This part asks at which biaxial strain in the (001) plane the volume per atom of RuAs2 (Pnnm) comes to 17.324 Å³, with a tolerance of 0.030 Å³. To answer this, calculations were run with MACE-MPA-0 in MACE 0.3.16. Calculations can only be carried out at the following settings: 0, +0.8, +1.6 and +2.4 %.

The search starts at 0 %, where the result is 17.097 Å³. Because stretching a crystal usually gives it more volume, and the value at this point is too low, it makes sense to move to +1.6 %. This run gave 17.520 Å³. A linear estimate from the last two runs gives about +0.86 %. The next run is therefore made at +0.8 %, the nearest available setting, and gives 17.304 Å³. This is within the tolerance of the target, so the search ends here.